For HfO2 (rutile), we vary the biaxial strain in the (001) plane until the density matches 8.870 g/cm³ within 0.040 g/cm³. All runs use PBE in Quantum ESPRESSO 7.5. The available settings are limited to -3, -1.5, 0, +1.5 and +3 %.

We start at 0 % and obtain 9.075 g/cm³. We know that stretching a crystal usually lowers its density. As the present value is too high, the search continues with +3 % and obtains 8.697 g/cm³.

A straight line through the last two runs reaches the target at about +1.6 %. The nearest available setting is +1.5 %, which gives 8.886 g/cm³. This lies within the tolerance of the target, and the search ends here.